**Finding a match in electron affinity among single layers**

The question is which of 8 single layers has an electron affinity of 5.811 eV, within 0.040 eV. I calculated the electron affinity with SCAN in GPAW, one candidate at a time. The atomic positions and cells were relaxed with r2SCAN first, and the calculations here were run on those structures.

Earlier calculations give the following band gap for the candidates:

| candidate | band gap (eV) |
|---|---|
| BiBrO | 2.7 |
| BiIO | 1.8 |
| TiSeS | 0.9 |
| Sn3Se4S2 | 1.2 |
| BiClO | 3.1 |
| GeSnSe4 | 0.5 |
| W2MoS6 | 1.7 |
| ZrSeS | 1.2 |

What helps here is that, in earlier results for single layers, a larger band gap has mostly come with a smaller electron affinity. So the band gap can guide which one to check.

The first candidate is ZrSeS, and its electron affinity comes out at 5.668 eV.

The value falls short, so the search moves to a smaller band gap. TiSeS, with 0.9 eV, comes out at 5.806 eV.

It's within the tolerance, so this is the one. Total: two runs.